# Looking for the right minimum direct gap among crystals that contain nitrogen

Using HSE06@PBE in GPAW, we look for a crystal with a minimum direct gap of 3.1 eV, within 0.1 eV, among 10 crystals that contain nitrogen. The candidates are calculated one by one. The atomic positions and cell shapes were relaxed with r2SCAN first.

We already know the mean atomic mass of all candidates. They are listed below.

```
candidate	structure	mean atomic mass (u)
YGaN2	P3m1	47
Hf3N4	I-43d	84
Ge2SiN4	Cc	33
NaCSN	R3m	20
Ta3NbN4O4	Cm	63
Ge2SiN4	P2_1/m	33
LaHfNO2	I2_12_12_1	73
HfSi3Ge2N8	Pm	37
NaN3	R-3m	16
Ge3N4	P6_3/m	39
```

Among crystals that contain nitrogen, earlier results show the minimum direct gap mostly falling as the mean atomic mass rises: a higher mean atomic mass usually means a smaller minimum direct gap. This guides the search.

The first candidate is Ta3NbN4O4, and its minimum direct gap comes out as 3.6 eV. Too high. Next is LaHfNO2, whose mean atomic mass is higher, at 73 u. Its result is 4.0 eV. LaHfNO2 does not follow the rule of thumb and moves us away from the target. The mean atomic mass is only a rough guide, so we carry on. We need a lower result, which points to a higher mean atomic mass. Hf3N4, with 84 u, gives 3.1 eV. That is close enough to the target of 3.1 eV, so the search ends with this crystal after three runs.